We screen 11 crystals that contain selenium for a minimum direct gap of 0.910 eV, allowing 0.040 eV, with sequential revPBE+D3(BJ) calculations in Quantum ESPRESSO. Before computing these values, we optimize the structures with PBE+D3(BJ). The table below lists the mean atomic mass, which we know in advance for all candidates.

| candidate | structure | mean atomic mass (u) |
|---|---|---|
| SiSn3Se8 | P-3m1 | 84.7 |
| ZnBeTeSe | Pmm2 | 70.2 |
| MgPbSeS | P3m1 | 85.6 |
| In4Se3S | P3m1 | 91.0 |
| GaSe | R3m | 74.3 |
| GaInSe2 | R3m | 85.6 |
| Sn3Se5S | R3 | 87.0 |
| SnSeS | P2_1/m | 76.6 |
| P2Se3 | P2_1/c | 59.8 |
| InSe | R3m | 96.9 |
| HgPbSe2 | R3m | 141.4 |

The choice of candidates follows a trend seen in earlier results for crystals that contain selenium. In these, a higher mean atomic mass usually comes with a smaller minimum direct gap.

InSe comes first, with a calculated minimum direct gap of 0.400 eV. A lower mean atomic mass should raise the result, so we calculate ZnBeTeSe, with 70.2 u, and find 1.516 eV. A linear estimate from the last two results places the target near a mean atomic mass of 84.7 u. The nearest remaining candidate, SiSn3Se8 with 84.7 u, yields 0.731 eV. The result lies below the target, which points to SnSeS with its lower mean atomic mass of 76.6 u. It yields 0.934 eV. This makes it the crystal sought, and the search stops here.